The question here is which of 14 crystals that contain cadmium has a mean nearest-neighbour distance of 2.27 Å, within 0.03 Å. The mean nearest-neighbour distance is calculated for one candidate at a time with PBEsol in Quantum ESPRESSO 7.5.

For all candidates, the known mean atomic mass is given in the following table.

```
candidate	structure	mean atomic mass (u)
ZnCd2O3	P-3m1	56.4
Zn2Cd	P6/mmm	81.1
ZnCdHgTe3	P3m1	126.9
MgZn3Cd2O6	R3	45.1
Cd2HgTe3	Pm	134.7
HfCdSeO2	P4/mmm	80.4
Ba2CdHgS4	Pmn2_1	89.5
MgCdAsI	R3m	84.6
ZnCd3S4	P3m1	66.4
CsCdH3	cubic perovskite	49.7
TiCdSeO2	P4/mmm	54.2
Mg3CdTe3Se	P4/mmm	80.9
Mn2CdSiO6	P-3m1	34.6
Zn2CdHgTe4	R3m	119.3
```

The choice of the next candidate draws on earlier results for crystals that contain cadmium: there, a higher mean atomic mass mostly accompanies a larger mean nearest-neighbour distance.

Starting with Zn2Cd, the calculation gives 2.66 Å.

The result is too high, so the next candidate should have a lower mean atomic mass: MgZn3Cd2O6, at 45.1 u, which gives 2.00 Å.

According to a linear estimate from the last two results, the target lies at a mean atomic mass of about 59.8 u. Among those left, ZnCd2O3 is nearest (56.4 u) and gives 2.25 Å.

Since the result is close enough to the target of 2.27 Å, this is the crystal sought, found after three runs.